### Finding the biaxial strain in the (0001) plane that gives MgI2 (CdI2 type) a target band gap

We look for the biaxial strain in the (0001) plane at which MgI2 (CdI2 type) has a band gap of 3.31 eV, within 0.01 eV, and run rVV10 calculations in the unnamed code to find it. Runs exist only at the following settings: -1.6, -0.8, 0, +0.8 and +1.6 %.

Starting at 0 %, the calculation gives 3.21 eV. That is too low, and one run does not show which way to go, so a second run follows at +0.8 %. It gives 3.15 eV. From a linear estimate through the last two points, the target lies near -1.33 %. We take -1.6 %, the nearest setting, and get 3.31 eV. This value falls within the tolerance of the target, so the search ends here after three runs.